We seek, among 12 crystals of three elements, one whose density is 7.089 g/cm³ within 0.400 g/cm³, calculating the density of one candidate at a time with r2SCAN in VASP 6.6.1.

Known in advance, the mean atomic mass of every candidate:

| candidate | structure | mean atomic mass (u) |
|---|---|---|
| ZnSnTe2 | P-3m1 | 109.82 |
| In2AsP | Pmn2_1 | 83.88 |
| Ni2BC | Amm2 | 35.05 |
| Hf6CN5 | P-3m1 | 96.08 |
| Na2CO3 | P6_3/mcm | 17.66 |
| GaB5As6 | Pmm2 | 47.78 |
| Hf3VN4 | R-3m | 80.31 |
| LiInC | half-Heusler | 44.59 |
| ZrSiO4 | P-6m2 | 30.55 |
| Hf2VC3 | P2/m | 73.99 |
| Pt2SiGe | P4/mmm | 122.72 |
| Lu2Si2O7 | C2/m | 47.10 |

Among crystals of three elements, a higher mean atomic mass has mostly gone with a higher density in earlier results. The choice of candidate follows this trend.

The first candidate is Hf3VN4. Its density: 12.293 g/cm³.

Too high, so a crystal with a lower mean atomic mass is next: Ni2BC, with mean atomic mass 35.05 u. It gives 7.280 g/cm³.

The target is 7.089 g/cm³, and this crystal meets it. Total: two runs.